## Finding the share of Ga replaced by Al that gives Ga5Sb4As (Cm) a chosen longitudinal speed of sound

We want to know at which share of Ga replaced by Al the longitudinal speed of sound of Ga5Sb4As (Cm) comes to 4.152 km/s, allowing a deviation of 0.030 km/s. Calculations with PET-OMAD-S in UPET 0.3.1 give the answer. The runs can only be made at the following settings: 20, 60, 80 and 100 %.

We start at 100 %. This gives 4.746 km/s. The first run used a setting at one end of the range, and its value came out too high. Only settings on one side remain, so the next run uses 80 %. It gives 4.572 km/s. The last two runs define a straight line, which crosses the target at about 32 %. At 20 %, the nearest available setting, the result is 4.131 km/s. Since this is close enough to 4.152 km/s, the search is complete.